Runs with PBE in CP2K 2026.2 determine at which biaxial strain in the (001) plane the density of PdPt (P4/mmm) equals 15.99 g/cm³, within 0.01 g/cm³. For this question, the workflow performs runs at -0.75, 0, +0.75 and +1.5 % and at no intermediate setting.

A first run at 0 % returns 16.14 g/cm³. The current result is too high, and stretching a crystal usually lowers its density. The next run therefore uses +1.5 % and yields 15.99 g/cm³. With the result inside the tolerance around the target of 15.99 g/cm³, the search finishes after two runs.